For K3Bi (P6_3/mmc), we search for the pressure that brings the volume per atom to 38.56 Å³. A result within 0.70 Å³ counts as a match. The method is r2SCAN, and the program is VASP 6.6.1. Only the following settings are possible for the runs: 0, 1, 2 and 4 GPa.

The first result, at 0 GPa, is 45.21 Å³.

It is known that pressure lowers the volume per atom. The current value is too high, so the next setting was 1 GPa. This run gave 42.06 Å³.

The last two runs give a linear estimate of about 2.1 GPa. The nearest available setting is 2 GPa. It gives 39.76 Å³.

The direction was right, but the step was too small. A run at 4 GPa, further along, gives 36.49 Å³.

The search ends without a match. The target is 38.56 Å³. The results for 2 GPa and 4 GPa lie on either side of it, but neither is close enough. The best is 2 GPa, which gave 39.76 Å³. Linear interpolation puts the target at about 2.7 GPa.